To find the strain along [11-20] under uniaxial stress at which Mg2AsI (R3m) has a volume per atom of 32.03 Å³ (within 0.03 Å³), I ran MACE-MPA-0 calculations in MACE. Calculations can only be done at -3, -1.5, 0, +1.5 and +3 %.

The first run, at 0 %, gives 32.19 Å³. So far the value is too high. The next setting follows from the fact that stretching a crystal usually gives it more volume, which points to −1.5 %. Its result is 32.04 Å³. With this result inside the tolerance, the search is complete after two runs.